Search for a target minimum direct gap among crystals that contain sodium

Using PBE+D3(BJ) in CP2K 2026.2, the minimum direct gap of 11 crystals that contain sodium is calculated one candidate at a time until one lies within 0.100 eV of 0.904 eV. For all candidates, the mean atomic mass is known in advance:

| candidate | mean atomic mass (u) |
|---|---|
| NaS (P6_3/mmc) | 27.52 |
| NaInCl4 (R-3m) | 46.60 |
| NaAgCl2 (R-3m) | 50.44 |
| Na2IBr (P4/mmm) | 63.20 |
| Cs2NaAlCl6 (Fm-3m) | 52.85 |
| Na2ClF (P4/mmm) | 25.11 |
| NaBiS2 (I4_1/amd) | 74.02 |
| RbNaSn2I6 (P4/mmm) | 110.73 |
| KNa2AuO2 (I4mm) | 52.34 |
| NaMgHCl2 (P2/m) | 23.84 |
| NaLaO2 (R-3m) | 48.47 |

Among crystals that contain sodium, a higher mean atomic mass has mostly gone with a smaller minimum direct gap in earlier results, and the search uses this as a guide.

Starting with NaMgHCl2, the result is 4.531 eV.

This is too high, so a crystal with a higher mean atomic mass is next: NaBiS2, with a mean atomic mass of 74.02 u. It gives 0.878 eV.

With a result inside the tolerance, this is the crystal sought, found after two runs.